A wanted minimum direct gap among crystals that contain calcium

Target: a minimum direct gap of 3.842 eV, within 0.100 eV. Candidates: 14 crystals that contain calcium. I calculate them one by one with TASK, in GPAW. Structural relaxation was done separately, with PBEsol. The mean atomic mass of each candidate is already known:

| candidate | structure | mean atomic mass (u) |
|---|---|---|
| Ca2TiSnO6 | I4/m | 34.3 |
| CaSe | rock salt | 59.5 |
| CaCd2Sb2 | P-3m1 | 101.7 |
| Ca3SbN | Pm-3m | 51.2 |
| CaZn2As2 | P-3m1 | 64.1 |
| CaMg2As2 | P-3m1 | 47.7 |
| CaZn2P2 | P-3m1 | 46.6 |
| CaCd2As2 | P-3m1 | 82.9 |
| Ca2ZrSnO6 | P4/mmm | 38.6 |
| Ca2ZrTiO6 | Fm-3m | 31.5 |
| CaTiO3 | cubic perovskite | 27.2 |
| CaH2 | fluorite | 14.0 |
| CaZrO3 | cubic perovskite | 35.9 |
| CaBe2As2 | P-3m1 | 41.6 |

Among crystals that contain calcium, a higher mean atomic mass has mostly gone with a smaller minimum direct gap in earlier results. This guides my choice. I start with CaBe2As2. Its minimum direct gap comes out at 2.454 eV. Below target. The next choice is CaTiO3, with a lower mean atomic mass of 27.2 u, giving 3.217 eV. The last two results, joined by a straight line, point to a mean atomic mass of about 15.4 u. I pick CaH2, at 14.0 u, and get 4.398 eV. I made three runs in total and found nothing. Judging by those results and the search rule, the wanted mean atomic mass lies between 14.0 u and 27.2 u. I have no untried candidate there. The closest I got was 4.398 eV, for CaH2.